The aim is to identify, among 9 crystals of space group I4/mmm, one whose elastic constant C33 equals 85.9 GPa within 20.0 GPa. Each candidate is calculated separately in UPET using PET-OMAD-S.

The table below shows the mean nearest-neighbour distance of each candidate, as obtained in earlier calculations.

```
candidate	mean nearest-neighbour distance (Å)
Hf3BC2	2.29
CaRu2P2	2.48
Y2Sc2GaN5	2.16
In2CuSn2	2.99
LiNi2P2	2.32
HfTa2Nb2N5	2.18
CuAuSn	2.67
LuCu2Si2	2.45
CaPd2Si2	2.56
```

The search is guided by earlier results for crystals of space group I4/mmm: in these, a larger mean nearest-neighbour distance is mostly accompanied by a lower elastic constant C33.

Calculated first, CaPd2Si2 gives an elastic constant C33 of 179.4 GPa. Too high, so CuAuSn is tried next, with a larger mean nearest-neighbour distance of 2.67 Å. Its result is 162.0 GPa. That is too high, so the next candidate has a larger mean nearest-neighbour distance: In2CuSn2, at 2.99 Å. It gives 54.5 GPa. The search ends here without a match. Judging by the results obtained so far and by the rule that guided the search, the crystal sought should have a mean nearest-neighbour distance between 2.67 Å and 2.99 Å, yet none of the candidates not yet computed falls within that interval. The closest value found was that of In2CuSn2, at 54.5 GPa.